We searched 10 single layers for one with an electron affinity of 5.153 eV, within 0.060 eV. Each candidate was calculated in turn with LDA in Quantum ESPRESSO 7.5. The structures used here had been relaxed with PBE.

The table below lists the band gap of each candidate from earlier calculations.

| candidate | band gap (eV) |
|---|---|
| WMoTe4 | 1.061 |
| SnPbO2 | 2.365 |
| Hf3TeSe5 | 0.400 |
| Ge2TeSe | 0.932 |
| GeI2 | 2.002 |
| SnI2 | 1.916 |
| Hf2Se3S | 0.567 |
| AlSe | 1.943 |
| CdI2 | 2.302 |
| GaSe | 1.627 |

Earlier results for single layers show that those with a larger band gap mostly have a smaller electron affinity. We used this to guide the choice.

We began with SnPbO2, which gives 2.482 eV. The result falls short of the target. Hf3TeSe5, with its smaller band gap of 0.400 eV, gives 5.141 eV. The target is met by Hf3TeSe5, at 5.141 eV.